Calculations with PBEsol in the unnamed plane-wave code are used to find the biaxial strain in the plane normal to [001] at which the volume per atom of CdGa2Se4 (I-4) comes to 25.77 Å³, within 0.03 Å³. Runs are possible at 0, +0.75, +1.5, +2.25 and +3 %, and not at any setting in between.

A first run is made at 0 %. It gives 25.25 Å³. Here the value is too low, and stretching a crystal usually gives it more volume. This points to +1.5 % as the next setting, which yields 25.56 Å³. Drawing a straight line through the two latest points puts the target at roughly +2.52 %. At +2.25 %, the nearest available setting, the result is 25.70 Å³. The value moved toward the target without reaching it. Going further, to +3 %, gives 25.83 Å³. Neither of the adjacent settings +2.25 % and +3 % gives a result within the tolerance, although the target of 25.77 Å³ lies between them. The nearer one is +3 %, with 25.83 Å³. If the result varied linearly between them, the target would be reached at about +2.65 %.